# The density of states near the Fermi level of films that contain sodium: a screening study

This search looks among 12 films that contain sodium for a density of states near the Fermi level of 0.55 states/eV per atom within 0.03 states/eV per atom. Candidates are taken one by one, and each is calculated with PBEsol in the unnamed code.

The mean nearest-neighbour distance of each candidate is known from earlier calculations and is listed in the table below.

```
candidate	crystal structure	film	mean nearest-neighbour distance (Å)
Na2MnN2(11-20)	P-3m1	8.9 Å	2.004
NaPb3(111)	Cu3Au type	8.4 Å	3.368
Th3Na(111)	Cu3Au type	8.6 Å	3.396
RbNaSbCl6(111)	–	12 Å, Na at the surface	2.654
NaLi(110)	–	10 Å, Na at the surface	2.947
NaMnP(100)	P4/nmm	7.4 Å	2.472
NaMoO2(11-20)	R-3m	8.5 Å	2.097
Na2LaSn(100)	–	10 Å, La at the surface	3.205
NaCr2Ag3O4(10-10)	–	10 Å, Na at the surface	2.033
NaAuPb(110)	Fmmm	4.9 Å	2.848
Na3Sn(100)	I4/mmm	9.6 Å	3.194
Na2ZrSn(100)	–	10 Å, Zr at the surface	3.120
```

We can use a trend from earlier results for films that contain sodium: those with a larger mean nearest-neighbour distance mostly show a higher density of states near the Fermi level.

The search begins with Na2LaSn(100), for which the density of states near the Fermi level is 0.95 states/eV per atom. This is too high, so we move to a crystal with a smaller mean nearest-neighbour distance: RbNaSbCl6(111), with 2.654 Å. It gives 0.37 states/eV per atom. We next take NaAuPb(110), whose mean nearest-neighbour distance of 2.848 Å is closest to the linear estimate of 2.825 Å from the last two results. It gives 0.55 states/eV per atom. That is within the tolerance, so the search ends with this crystal.